Candidates are 9 crystals with the spinel structure. Want elastic constant C12 at 174.73 GPa, within 4.00 GPa. PET-OMat-S in UPET 0.3.1, one at a time. Below is the volume per atom for every candidate, taken from earlier calculations.

```
candidate	volume per atom (Å³)
In2NiO4	13.24
Rb2WO4	20.90
In2CdSe4	27.74
In2NiS4	20.93
SiSn2O4	14.26
Ni2AgTe4	24.63
Y2CdSe4	29.38
Al2PdO4	10.72
K2WO4	18.66
```

For crystals with the spinel structure, a larger volume per atom mostly goes with a lower elastic constant C12. That is from earlier results. We use it to pick the next candidate.

Started with In2NiO4. Got 132.58 GPa. This is below the target, so a crystal with a smaller volume per atom is next: Al2PdO4, with 10.72 Å³. It gives 177.27 GPa. That matches the target of 174.73 GPa. This is the crystal we looked for.